The aim here is to find which of 11 crystals that contain hafnium has a longitudinal speed of sound of 5.752 km/s within 0.070 km/s, calculating the longitudinal speed of sound with SevenNet-l3i5+D3(BJ) in SevenNet for one candidate at a time.

Previous calculations supply the mean nearest-neighbour distance for all candidates, listed in the table that follows.

| candidate | mean nearest-neighbour distance (Å) |
|---|---|
| Hf2SiSnO8 (Pc) | 1.9270 |
| Y2HfTiO7 (Cm) | 1.9507 |
| ZrHf3O8 (C222) | 2.0607 |
| MgHf2CdO6 (R3) | 2.0651 |
| HfSi5N8 (R-3m) | 1.8345 |
| Ba3Hf2SnO9 (P-3m1) | 2.2578 |
| HfSiSn2O8 (Cmm2) | 1.9177 |
| Na2HfZnO4 (C2/m) | 2.1725 |
| HfO2 (P2_1/c) | 2.0770 |
| Hf2NiPtGe2 (P-4m2) | 2.5455 |
| ZrHfTiSnO8 (C222) | 2.0211 |

Since earlier results for crystals that contain hafnium mostly pair a larger mean nearest-neighbour distance with a lower longitudinal speed of sound, candidates were chosen with this in mind.

HfSiSn2O8 is taken first, and its longitudinal speed of sound comes to 7.129 km/s.

Being too high, the result leads to HfO2, a candidate with a larger mean nearest-neighbour distance of 2.0770 Å. Its calculation gives 5.540 km/s.

Drawing a straight line through the last two points gives a mean nearest-neighbour distance of roughly 2.0557 Å for the target, and the nearest remaining candidate, ZrHf3O8 (2.0607 Å), yields 5.732 km/s.

That matches 5.752 km/s within the tolerance, so this crystal is the one being looked for.